I search for the biaxial strain in the (001) plane that gives SiGe (zinc blende) a maximum zone-centre phonon frequency without LO shift of 432.71 cm⁻¹ (tolerance 0.70 cm⁻¹), calculating with LDA in SIESTA. The settings available to me are -2.4, -1.6, -0.8 and 0 %, and no others.

The first setting I try is -1.6 %. Result: 427.28 cm⁻¹. Too low, and the direction is unknown after one run. Second run at 0 %: 417.50 cm⁻¹.

The linear estimate from the last two runs is about -2.49 %. Nearest setting available: -2.4 %. Result: 432.24 cm⁻¹. That is inside the tolerance, and I need no further runs.